# Searching films that contain selenium for a crystal with a target surface energy

Goal: a surface energy of 0.07 J/m² (tolerance 0.01 J/m²) among 8 films that contain selenium. Method: SevenNet-0 in SevenNet, one candidate per run.

The mean nearest-neighbour distance of each candidate is known from earlier calculations and is listed below.

| candidate | crystal structure | film | mean nearest-neighbour distance (Å) |
|---|---|---|---|
| CuSe(10-10) | NiAs type | 6.7 Å | 2.5069 |
| PdSe2(110) | Pa-3 | 6.6 Å | 2.4510 |
| Zn2SeS(10-10) | P6_3mc | 10.3 Å | 2.3325 |
| SnPb4Se3S2(11-20) | R-3m | 4.2 Å | 2.7400 |
| CoSe(10-10) | NiAs type | 12.3 Å | 2.4016 |
| ZnCdSe2(010) | Cm | 6.2 Å | 2.4948 |
| MgCdSe2(11-20) | R-3m | 7.9 Å | 2.6203 |
| In2TeSe(110) | P4/mmm | 15.3 Å | 2.9384 |

Among films that contain selenium, earlier results indicate that a larger mean nearest-neighbour distance usually comes with a lower surface energy. This tells me which candidate to try. I began with CoSe(10-10), whose surface energy I calculated as 0.30 J/m². The result is above the target. Next came SnPb4Se3S2(11-20), with a larger mean nearest-neighbour distance of 2.7400 Å, which gave 0.14 J/m². Linear estimate: mean nearest-neighbour distance of about 2.8881 Å. Nearest remaining candidate: In2TeSe(110), 2.9384 Å. Result: 0.07 J/m². That matches the target of 0.07 J/m² within the tolerance, so this is the crystal I was after.